### Finding the share of Te replaced by S at which ZrTe (WC type) reaches a target mean nearest-neighbour distance

We sought the share of Te replaced by S at which the mean nearest-neighbour distance of ZrTe (WC type) reaches 2.7070 Å, within 0.0100 Å, using PBE calculations in the unnamed plane-wave code. Only the settings 0, 33.3, 66.7 and 100 % are accessible in the present set of runs.

Our initial setting of 33.3 % gives 2.8159 Å.

To establish a direction after this too-high value, we calculated at 66.7 %, obtaining 2.7015 Å.

After two runs, the setting 66.7 % gives 2.7015 Å, which meets the target of 2.7070 Å.